## Finding the share of Si replaced by Ge that gives Li2Si2O5 (Ccc2) a desired volume per atom

We want to find the share of Si replaced by Ge at which Li2Si2O5 (Ccc2) has a volume per atom of 11.3 Å³, to within 0.1 Å³, using LDA calculations in VASP. Calculations are available only at the following settings: 0, 25, 50, 75 and 100 %.

At 50 %, the first run gives 11.6 Å³. This is too high, and from one run alone we cannot tell which way to go. A second run at 25 % gives 11.3 Å³. The result at 25 %, 11.3 Å³, is close enough to 11.3 Å³, so we stop here after two runs.